The question is at which pressure the lattice parameter c of Cd6TeSe2S3 (P4/mmm) reaches 16.8350 Å, within 0.0500 Å. We answer it with CHGNet 0.3.0 calculations in the chgnet package. We can only run the calculation at a fixed set of settings, namely 0, 2, 4, 6 and 8 GPa.

The first run, at 0 GPa, gives 18.0979 Å.

The value so far is too high. We know that pressure usually shortens the lattice parameters, so the next setting should lie on the side that corrects this. That points to 4 GPa, which gives 16.8378 Å.

So the result falls within the tolerance, and the search is finished after two runs.